## Finding the pressure that gives TiIr3 (Cu3Au type) a chosen volume per atom

This part searches for a value of the pressure that brings the volume per atom of TiIr3 (Cu3Au type) to 13.912 Å³. Results within 0.020 Å³ count as a match. The method is PBEsol, and the program is Quantum ESPRESSO 7.5. The calculations can only be done at 0, 2, 4, 6 and 8 GPa.

A first run is made at 0 GPa. It gives 14.079 Å³. So far the result is too high. Since pressure lowers the volume per atom, the next setting should be 4 GPa. The run with 4 GPa gives 13.912 Å³. This result is within the tolerance of the target. The search ends here.